For HgZnTe2 (R3m), we want to find the biaxial strain in the (11-20) plane at which the volume per atom comes to 31.256 Å³, within 0.050 Å³. We answer this with calculations using Stillinger-Weber in LAMMPS 22 Jul 2025. Only the following settings are open to us for calculations: -1, 0, +1 and +2 %. Any answer must come from one of these.

The search starts at +2 %, where the result is 31.524 Å³. Let us use what we know from physics. The current value is too high, and stretching a crystal usually gives it more volume. That points us toward +1 %, and the calculation gives 31.222 Å³. Because this is within the tolerance, the search is finished after two runs. Interpolation between the calculated points puts the exact value of 31.256 Å³ at about +1.11 %.